Candidate search for a given substitution energy among tin-doped crystals

Which of 14 tin-doped crystals has a substitution energy of 3.95 eV, within 0.20 eV? The substitution energy is calculated with SevenNet-l3i5+D3(BJ) in SevenNet for one candidate at a time. For each candidate, the distance to the site's neighbours is already available from earlier calculations. Values are listed below.

| candidate | crystal structure | defect | mean distance to neighbours (Å) |
|---|---|---|---|
| CaP | P-62m | Sn-doped, cell of 36 atoms | 2.4492 |
| BaAl2Si2O8 | P-3 | Sn-doped, cell of 39 atoms | 1.9382 |
| Ta3N5 | Cmcm | Sn-doped, cell of 48 atoms | 2.1691 |
| Al2B3N5 | Cm | Sn-doped, cell of 30 atoms | 2.0124 |
| ScGaIn2O6 | R3 | Sn-doped, cell of 40 atoms | 2.1483 |
| Al2Ga2InSb5 | R3m | Sn-doped, cell of 40 atoms | 2.6617 |
| Zr3HfO8 | Amm2 | Sn-doped, cell of 24 atoms | 2.0224 |
| Ga4Te2SeS | P3m1 | Sn-doped, cell of 32 atoms | 2.7600 |
| SiO2 | P1 | Sn-doped, cell of 48 atoms | 1.9412 |
| Pd3P2S8 | P-3m1 | Sn-doped, cell of 26 atoms | 2.4042 |
| Ga2TeS2 | I4_1md | Sn-doped, cell of 30 atoms | 2.5978 |
| InS | P6_3/mmc | Sn-doped, cell of 32 atoms | 2.6394 |
| LuSc2N3 | Immm | Sn-doped, cell of 30 atoms | 2.2604 |
| Sb2Se3 | – | Sn-doped, sheet, cell of 35 atoms | 2.9239 |

For tin-doped crystals, earlier results indicate that substitution energies mostly fall as distances to the site's neighbours rise. Candidates are chosen accordingly.

The first candidate is Sn-doped Zr3HfO8, with a substitution energy of 5.34 eV. Above target. Sn-doped Ta3N5, whose distance to the site's neighbours is larger at 2.1691 Å, gives 3.90 eV. This is the crystal that was sought. The search ends.